This section determines the strain along [1-100] under uniaxial stress for which the mean nearest-neighbour distance of Zr2SN2 (P6_3/mmc) is 2.211 Å within 0.002 Å. All runs use LDA in the unnamed plane-wave code. Runs are available at -3, -1.5, 0, +1.5 and +3 % and at no intermediate or further settings.

Starting at 0 %, the calculated value is 2.241 Å. So far the result is too high. From physics, stretching a crystal usually moves its atoms apart. Accordingly, -1.5 % was run next, and it gave 2.225 Å.

A straight line through the last two runs reaches the target at about -2.8 %. The nearest available setting is -3 %, which gives 2.211 Å. This is within the tolerance, so the search ends after three runs.